Finding the share of Y replaced by Hf at which YB2 (P6/mmm) has the wanted density of states near the Fermi level

For YB2 (P6/mmm), the task is to tune the share of Y replaced by Hf until the density of states near the Fermi level is 0.325 states/eV per atom, within 0.010 states/eV per atom. Each setting is calculated with PBE in FLEUR. The crystal structures were relaxed beforehand with PBEsol, a different method from the one used for these values. Only the settings 0, 33.3, 66.7 and 100 % are available for runs.

Our first calculation was done at 33.3 %. It gives 0.263 states/eV per atom. This is too low. A single run says nothing about which way the value moves, so we tried 100 % as well and got 0.088 states/eV per atom. Drawing a straight line through the last two results puts the target at roughly 10 %. The next run was therefore at 0 %, the nearest available setting, and gives 0.330 states/eV per atom. This result is inside the tolerance, so the search is complete.